The task is to pick, from 12 crystals that contain magnesium, a crystal whose formation energy is -1.92 eV/atom, give or take 0.08 eV/atom. Each candidate is calculated in turn with LDA, using VASP. Here are the candidates together with their volumes per atom, taken from earlier calculations.

```
candidate,volume per atom (Å³)
MgPd3 (Cu3Au type),14.5
CsKMgSe2 (P-4m2),32.1
MgAg (R-3m),17.4
Mg5Zn3Te2Se6 (P1),25.5
Mg6TeSe5 (R3),26.5
MgTiO3 (R-3),9.9
MgCu3O4 (P3m1),10.9
MgCd3Te2Se2 (P3m1),30.0
Mg2ZnCd3O6 (Cm),13.5
MgZn2O3 (P3m1),11.4
MgZrBi2 (R-3m),26.3
MgSn2I3Br3 (P-31m),32.8
```

Among crystals that contain magnesium, a larger volume per atom mostly goes together with a higher formation energy, as earlier results show. This gives us a useful hint for choosing the next candidate. Our first choice is MgCd3Te2Se2, and the calculation gives -0.55 eV/atom. Since the value exceeds the target, the next candidate should have a smaller volume per atom. The calculation for MgAg, whose volume per atom is 17.4 Å³, gives -0.13 eV/atom. This is further from the target than before, which the rule of thumb did not predict for MgAg. Clearly, other things besides the volume per atom play a part. We keep searching. Since the value exceeds the target, the next candidate should have a smaller volume per atom. The calculation for MgTiO3, whose volume per atom is 9.9 Å³, gives -3.38 eV/atom. A linear estimate from the last two results suggests a volume per atom of about 13.3 Å³. Among the crystals still left, Mg2ZnCd3O6 is nearest, at 13.5 Å³. Its result is -1.88 eV/atom. Because this result is within the tolerance, this crystal is the one we were looking for.